Sought is the one among 9 films with (110) faces whose electron affinity equals 5.045 eV within 0.080 eV. Each candidate is calculated in turn with WC using SIESTA.

For each candidate, earlier calculations provide the mean nearest-neighbour distance:

```
candidate     crystal structure                     film  mean nearest-neighbour distance (Å)
YVO4(110)              I4_1/amd                    5.0 Å                                1.801
CdO(110)                      –   9 Å, Cd at the surface                                2.149
LiZnP(110)         half-Heusler                   10.2 Å                                2.435
SnS(110)                   Pnma                    3.8 Å                                2.654
BaPbTe2(110)                  –  10 Å, Pb at the surface                                3.216
TlCuSe2(110)              I-42d                    4.1 Å                                2.432
K2IBr(110)               P4/mmm                   11.9 Å                                3.421
FeN(110)            zinc blende                    6.0 Å                                1.764
SnS2(110)                 I-42d                   11.7 Å                                2.394
```

For films with (110) faces, earlier results point to a trend: a larger mean nearest-neighbour distance mostly comes with a smaller electron affinity. The choice of candidates follows it.

A first calculation, for K2IBr(110), yields an electron affinity of 1.403 eV. With the value below the target, FeN(110) is tried next for its smaller mean nearest-neighbour distance of 1.764 Å. The result is 5.016 eV. Since the result falls within the tolerance of the target, this crystal is the answer and the search ends.